## A crystal among crystals that contain strontium with the target volume per atom

To find which of 11 crystals that contain strontium has a volume per atom within 0.7 Å³ of 13.3 Å³, I calculated the candidates in turn with PBEsol, using VASP. Here are the candidates with their mean atomic mass, which I had beforehand:

| candidate | mean atomic mass (u) |
|---|---|
| Sr3FeN3 (P6_3/m) | 51.5 |
| BaSrZnO3 (Imm2) | 56.4 |
| SrCaHfTiO6 (I-4) | 45.0 |
| SrAl4O7 (C2/c) | 25.6 |
| Sr2I2O (Cmmm) | 89.0 |
| SrMnO2 (P4/mmm) | 43.6 |
| SrCaZrVO6 (Pmmm) | 36.6 |
| BaSrH4 (P4/mmm) | 38.2 |
| Sr3La (Cu3Au type) | 100.4 |
| SrHF (P4/nmm) | 35.9 |
| SrVN2 (P2_1/c) | 41.6 |

Among crystals that contain strontium, a higher mean atomic mass has mostly gone with a larger volume per atom in earlier results. I let that steer which candidate to try.

For SrVN2, my first calculation, I got 14.6 Å³.

That was too high. I tried BaSrH4 next, with a mean atomic mass of 38.2 u, which is lower, and found 18.4 Å³.

With BaSrH4 I ended up further from the target, which the rule of thumb didn't predict. Other factors besides mean atomic mass must matter. I kept going. Since the result is above the target, I picked a crystal with a lower mean atomic mass: SrAl4O7, at 25.6 u. It gives 13.1 Å³.

So this is the crystal I was looking for, and I stopped after three runs.